The target is an elastic constant C13 of 243.50 GPa for Re (hcp), with a tolerance of 1.00 GPa. The setting varied is the pressure. Each run uses PBEsol in VASP. Runs were possible only at the settings 0, 2, 4 and 8 GPa.

The first run, at 2 GPa, gives 249.85 GPa. The value is too high. A single run cannot show the trend, so we also run at 8 GPa. That gives 268.15 GPa. A linear estimate from the last two points puts the target near −0.1 GPa. We run at 0 GPa, the closest setting available. The result is 243.80 GPa. The result is within the tolerance. No further runs are needed.

Each run mentioned so far appears in the table below. Rows follow the order in which the runs were made.

```
pressure (GPa)  C13 (GPa)
2                  249.85
8                  268.15
0                  243.80
```